Selection from films that contain strontium by ionisation energy

To identify which of 13 films that contain strontium has an ionisation energy of 4.427 eV, within 0.100 eV, candidates are calculated singly with r2SCAN in the unnamed plane-wave code. Previously calculated values of band gap are as follows.

| candidate | crystal structure | film | band gap (eV) |
|---|---|---|---|
| SrBiClO2(100) | Cmcm | 8.5 Å | 2.05 |
| BaSr2CaO4(11-20) | – | 8 Å, Ca at the surface | 2.41 |
| SrNiO3(10-10) | P6_3mc | 9.3 Å | 1.68 |
| SrO2(100) | Cmcm | 12.9 Å | 2.93 |
| Sr10H2N5F3(001) | – | 13 Å, H at the surface | 1.47 |
| Sr2ZnAsP(110) | Cmc2_1 | 8.2 Å | 1.39 |
| Ba6Sr5Pb4S15(100) | – | 11 Å, Pb at the surface | 1.47 |
| SrW2O6(010) | C2/m | 4.4 Å | 3.00 |
| Sr2TiO4(100) | I4/mmm | 7.7 Å | 2.71 |
| Sr2GaSbO6(100) | I4/m | 5.5 Å | 2.51 |
| Sr2HfSnO6(100) | I4/m | 11.5 Å | 3.31 |
| SrCaCu2P2(11-20) | P-3m1 | 4.0 Å | 1.08 |
| SrCu2O3(100) | Pmmn | 8.0 Å | 0.15 |

Earlier results for films that contain strontium show that a larger band gap mostly comes with a higher ionisation energy. This trend guides the choice of candidates.

1. First, Sr2GaSbO6(100) is calculated. Its ionisation energy is 5.443 eV.
2. The result is too high. The next candidate, SrNiO3(10-10), has a smaller band gap (1.68 eV) and gives 4.489 eV.

This crystal therefore meets the criterion, and the search stops after two runs.